The aim here is to find the pressure at which VB2 (P6/mmm) has a density of 5.377 g/cm³ to within 0.020 g/cm³. We address this with r2SCAN in VASP 6.6.1. Runs are available at 0, 5, 10 and 15 GPa and at no other settings.

Our first calculation was done at 0 GPa. It yields 5.170 g/cm³.

The value so far is too low. Since pressure raises the density, the next run moved to 5 GPa, which gave 5.256 g/cm³.

The linear estimate based on the last two runs is about 12.0 GPa. Running at 10 GPa, the nearest setting on offer, gives 5.339 g/cm³.

We are closer now but not there yet, so we went on to 15 GPa and found 5.417 g/cm³.

Between 10 GPa and 15 GPa, two neighbouring settings, the result passes through 5.377 g/cm³, yet neither run is within the tolerance. We therefore report 10 GPa as the closest, at 5.339 g/cm³, and note that linear interpolation gives about 12.4 GPa.